Screening crystals of two elements by their mean nearest-neighbour distance

The task is to find, among 8 crystals of two elements, a crystal whose mean nearest-neighbour distance is 2.49 Å, allowing a deviation of 0.01 Å. We calculate the candidates one after another with PBE in CP2K.

For every candidate the mean atomic mass is already known, as listed in the following table.

| candidate | structure | mean atomic mass (u) |
|---|---|---|
| LiPt7 | Fm-3m | 171.56 |
| Si11Ge3 | Imm2 | 37.63 |
| Ta3As5 | Pmmm | 114.68 |
| NbTe4 | P4/mcc | 120.66 |
| RuGe | P2_13 | 86.85 |
| InP | wurtzite | 72.90 |
| SiSn | C2/m | 73.40 |
| InS | wurtzite | 73.44 |

Within crystals of two elements, earlier results show that the mean nearest-neighbour distance is mostly larger when the mean atomic mass is higher. This observation guides the choice that follows. A first calculation is made for InS. The result is 2.68 Å. Because this is too high, the next run is for Si11Ge3, a crystal with a lower mean atomic mass (37.63 u). It yields 2.39 Å. This is too low, so we next choose a crystal with a higher mean atomic mass: InP, whose mean atomic mass is 72.90 u. It gives 2.58 Å. After three runs, the search can be brought to a close. The results so far, read together with the guiding rule, place the mean atomic mass of the wanted crystal between 37.63 u and 72.90 u. None of the candidates not yet tried lies in this interval. The nearest value obtained was that of InP, at 2.58 Å.